A search was made for the biaxial strain in the (0001) plane at which the volume per atom of AlGaBAs3 (P3m1) equals 20.68 Å³ to within 0.05 Å³, using PBE as implemented in CP2K 2026.2. Calculations are available only at -0.8, 0, +0.8 and +1.6 %, so the search is confined to these settings.

At 0 %, the initial run yields 20.51 Å³. Because stretching a crystal usually gives it more volume, a result that is too low points to the side of the range where +0.8 % lies, and the run at that setting gave 20.78 Å³. The neighbouring settings 0 % and +0.8 % enclose the target of 20.68 Å³, yet both results miss it by more than the tolerance. The best available choice is therefore +0.8 %, which gives 20.78 Å³. A straight line between the two results meets the target near +0.50 %.